For Zr2N (rutile), the aim is a density of 7.15 g/cm³, within 0.02 g/cm³. The question is what biaxial strain in the (001) plane gets there, and PET-OMat-S calculations in UPET answer it. The calculations can only be run at a fixed set of settings: -4.5, -3, -1.5 and 0 %.

The search opens at 0 %, with a result of 6.73 g/cm³. The result so far is too low, and physics points the way: stretching a crystal usually lowers its density. Moving accordingly to -3 % gives 7.00 g/cm³.

By a linear estimate from the last two runs, the target lies near -4.7 %. The run at -4.5 %, the nearest setting available, gives 7.16 g/cm³. With that, the target of 7.15 g/cm³ is met within the tolerance after three runs.